The defect formation energy is calculated with PBE in VASP 6.6.1 for one candidate at a time, until one of 9 calcium vacancies gives 2.192 eV within 0.200 eV.

Earlier calculations give the following values of outward shift of the neighbours for the candidates.

```
candidate   crystal structure                        defect  mean outward shift of neighbours (Å)
CaLaAlO4                 I4mm  Ca vacancy, cell of 34 atoms                                  0.14
CaZrIn3Sn3               P4mm  Ca vacancy, cell of 31 atoms                                 −0.10
CaPt3O4                 Pm-3n  Ca vacancy, cell of 31 atoms                                  0.11
CaGa2Sb2                 R-3m  Ca vacancy, cell of 34 atoms                                 −0.05
CaAgAs                  P-62m  Ca vacancy, cell of 26 atoms                                 −0.04
CaGa2P2              P6_3/mmc  Ca vacancy, cell of 29 atoms                                  0.04
CaTe                rock salt  Ca vacancy, cell of 31 atoms                                  0.04
CaNi2Si2               I4/mmm  Ca vacancy, cell of 24 atoms                                 −0.01
CaCu2O3                  Pmmn  Ca vacancy, cell of 23 atoms                                  0.16
```

The choice is guided by a trend seen in earlier results for calcium vacancies: the outward shift of the neighbours and the defect formation energy mostly rise together.

A defect formation energy of 3.505 eV is obtained for the Ca vacancy in CaAgAs, the first candidate.

Too high. A smaller outward shift of the neighbours is chosen next, that of the Ca vacancy in CaZrIn3Sn3 (−0.10 Å), which yields 1.543 eV.

From a straight line through the two latest results, an outward shift of the neighbours of about −0.08 Å is expected. Of the remaining crystals, the Ca vacancy in CaGa2Sb2 (−0.05 Å) is nearest, giving 2.262 eV.

The crystal sought is thus identified after three runs.